At which share of Al replaced by Ga does the lattice parameter c of Al4SbAs3 (Pmm2) reach 5.757 Å, within 0.001 Å? Calculations with PBEsol in VASP answer this. The settings available for runs are 0, 25, 50, 75 and 100 %, and no others.

A run at 75 % comes first. It gives 5.760 Å. This is too high. One run does not show which way to go. A second run at 50 % gives 5.769 Å. The last change made things worse. We switch to the other side and try 100 %. There the value is 5.757 Å. The tolerance is met, so the search ends. It took three runs in total.